The target here is an ionisation energy of 5.83 eV for ZrHf2Se4S2 (single layer), accepted within 0.02 eV. Runs at different values of the biaxial strain in its plane are calculated with PBEsol in GPAW until one meets it. The crystal structures used here were relaxed beforehand with PBE. The set of settings for which runs can be carried out is fixed to -2, -1, 0, +1 and +2 %.

The search starts at 0 %, where the result is 5.71 eV.

The value so far is too low, but one run gives no direction. A second run at +2 % gives 5.89 eV.

A linear estimate from the last two results places the target near +1.3 %. The next run is therefore at +1 %, the closest setting available, and it gives 5.80 eV.

The search ends without a setting inside the tolerance. Between +1 % and +2 %, two adjacent settings, the result passes through 5.83 eV, yet neither run is close enough. The nearer one is +1 %, giving 5.80 eV, and a linear estimate puts the target at roughly +1.3 %.